For ZrO2 (P4_2/nmc), the pressure is varied until the lattice parameter a comes within 0.0010 Å of 3.5917 Å, with each setting calculated in UPET 0.3.1 at the PET-MAD-S 1.6 level. No setting other than 0, 1.5, 3 and 6 GPa can be used in a run.

The initial setting is 6 GPa, for which the calculation gives 3.5699 Å.

The next setting is 1.5 GPa, since the value so far is too low and pressure usually shortens the lattice parameters. The run with 1.5 GPa returns 3.5920 Å.

This is within the tolerance around the target of 3.5917 Å, and the search is ended after two runs.